Exercise: matching a transverse speed of sound within a set of crystals that contain tantalum

We are given 13 crystals that contain tantalum and need one with a transverse speed of sound of 3.44 km/s, to within 0.10 km/s. Candidates are calculated one by one using PET-MAD-S 1.6 in UPET 0.3.1.

Earlier calculations give the following values of mean nearest-neighbour distance for the candidates.

| candidate | structure | mean nearest-neighbour distance (Å) |
|---|---|---|
| TaNb3As2P2 | Cm | 2.5527 |
| Ta2SiGe | Pmmm | 2.5923 |
| Ti2TaNbSi8 | Pm | 2.4903 |
| TaNb2W | Heusler | 2.8333 |
| Ta2WCN2 | P-6m2 | 2.1876 |
| TaCu3As2I2 | Cmm2 | 2.4614 |
| Ta4NbC5 | R-3m | 2.2284 |
| TaC | NiAs type | 2.2753 |
| TaRu3 | Cu3Au type | 2.7417 |
| Ta2Br | C2/m | 2.6922 |
| TaNb | Cmmm | 2.8610 |
| ZrTi2TaSi8 | Amm2 | 2.5056 |
| TaSi | Cmmm | 2.5731 |

To guide the choice, we use a trend from earlier results for crystals that contain tantalum: those with a larger mean nearest-neighbour distance mostly have a lower transverse speed of sound. The first candidate is TaSi, whose transverse speed of sound comes out as 2.83 km/s. Too low, then. Next is TaCu3As2I2, whose mean nearest-neighbour distance of 2.4614 Å is smaller, and it yields 1.70 km/s. Here the rule of thumb fails: TaCu3As2I2 lies further from the target, so more than mean nearest-neighbour distance matters. The search proceeds. As the value falls short of the target, the next candidate should have a smaller mean nearest-neighbour distance. This is Ta2WCN2, at 2.1876 Å, which gives 3.49 km/s. This is the crystal we were looking for, so the search ends.